## Finding the pressure that gives GaN (P6_3/mmc) a set volume per atom

The pressure is sought at which the volume per atom of GaN (P6_3/mmc) comes to 15.950 Å³ (tolerance 0.100 Å³). Method: rVV10 in VASP 6.6.1. Only the settings 0, 1.5, 3, 4.5 and 6 GPa are available for runs.

A first run at 6 GPa yields 13.874 Å³. The current value is too low. As pressure lowers the volume per atom, 4.5 GPa is the setting to try next. It gives 14.223 Å³. Not far enough yet. Further on, at 3 GPa, the result is 14.642 Å³. Drawing a straight line through the last two results gives roughly -1.7 GPa. The closest setting, 0 GPa, yields 15.948 Å³. This lies within the tolerance. Done after four runs.

Here are the runs in the order they were carried out.

| pressure (GPa) | volume per atom (Å³) |
|---|---|
| 6 | 13.874 |
| 4.5 | 14.223 |
| 3 | 14.642 |
| 0 | 15.948 |